## Adjusting the biaxial strain in its plane to set the minimum optical phonon frequency of TaWS4 (single layer)

Let us ask at what biaxial strain in its plane the minimum optical phonon frequency of TaWS4 (single layer) equals 112.3 cm⁻¹, allowing a tolerance of 0.4 cm⁻¹. The answer comes from calculations with PBEsol, made in the unnamed plane-wave code. We are restricted to the settings 0, +1.5, +3 and +4.5 %, since these are the only ones for which calculations can be run.

At +3 %, the starting point, the result is 109.1 cm⁻¹.

The value is too low. Since one run alone does not show which way to go, we make a second at +1.5 %, which gives 112.2 cm⁻¹. With this result inside the tolerance, the search is complete. It took two runs.